### Finding the thickness of a film with (10-10) faces at which KSnAs (P6_3mc) has the desired mean nearest-neighbour distance

This search concerns KSnAs (P6_3mc): which thickness of a film with (10-10) faces brings its mean nearest-neighbour distance to 2.8672 Å, within 0.0030 Å? Each run is a calculation with PBEsol in Quantum ESPRESSO 7.5. The runs are restricted to the settings 3.6, 7.1, 10.7 and 14.2 Å. Intermediate values cannot be computed.

At 7.1 Å, the first calculation yields 2.8449 Å. The value is too low, but a single run does not indicate the direction. A second run at 3.6 Å gives 2.7836 Å.

The last step went the wrong way, so the next run is at 14.2 Å, on the other side. It gives 2.8740 Å. The target lies between the results at 7.1 Å and 14.2 Å, so the next run is at 10.7 Å, between the two. It gives 2.8672 Å. This value meets the tolerance, and no further runs are needed.